The aim here is to find the pressure that gives Y (hcp) a Drude plasma energy of 4.321 eV within 0.040 eV. All calculations were done with PBE in VASP. Only 0, 2, 4 and 8 GPa can be used as settings.

At 0 GPa, the first calculation yields 3.945 eV. The value from the first run, taken at an end of the range, was too low. The settings left to try all lie on the same side of it. Of these, 4 GPa is next, with a result of 4.331 eV. That is close enough to the target of 4.321 eV, and no further runs were needed.